For Al2GaInN4 (Pm), the biaxial strain in the (001) plane is to be found at which the density equals 4.96 g/cm³ within 0.01 g/cm³. Runs are made with PBE in VASP 6.6.1. Runs are limited to the following settings: -1, 0, +1 and +2 %.

Starting at -1 %, the calculation yields 5.10 g/cm³. Because stretching a crystal usually lowers its density, a value that is too high indicates on which side the search should continue. Accordingly, 0 % is tried next, and 5.03 g/cm³ is obtained. The last two runs, joined by a straight line, put the target at roughly +1.0 %. The run is made at +1 %, the nearest available setting, and gives 4.96 g/cm³. With this result inside the tolerance, the search is complete after three runs.